Finding a target density among crystals that contain calcium

The target is a density of 3.023 g/cm³, with a tolerance of 0.200 g/cm³, among 13 crystals that contain calcium. Each candidate is calculated separately with TPSS in VASP.

Every candidate has a known mean atomic mass, shown in the following table.

```
candidate            mean atomic mass (u)
Ca2ZrPbO6 (P4/mmm)                     47
CaRu2Ge2 (I4/mmm)                      77
SrCaO2 (P4/mmm)                        40
CaO (rock salt)                        28
CaZrP2 (R-3m)                          48
CaMoO4 (I4_1/amd)                      33
BaCaHf2O6 (Amm2)                       63
Ca3SnO (Pm-3m)                         51
Cs2CaV4O12 (P4/mmm)                    37
CaCrO4 (I4_1/amd)                      26
CaYPS (P4/mmm)                         48
CaGaGeH (P3m1)                         46
CaZrTiPbO6 (F-43m)                     48
```

In earlier results for crystals that contain calcium, the mean atomic mass and the density mostly rise together. A higher mean atomic mass therefore points to a higher density, and that guides the choice. Starting with CaZrP2, the calculated density is 3.778 g/cm³. Too high. The next candidate is SrCaO2, whose mean atomic mass is lower at 40 u, and it gives 4.201 g/cm³. This run on SrCaO2 did not follow the expected trend, so the mean atomic mass is not the only thing that counts. The search continues. To bring the value down, the next candidate has a lower mean atomic mass: CaO (28 u). The result is 3.326 g/cm³. That is too high, so the next pick has a lower mean atomic mass: CaCrO4, with 26 u. It gives 3.065 g/cm³. With this result inside the tolerance, the search is complete after four runs.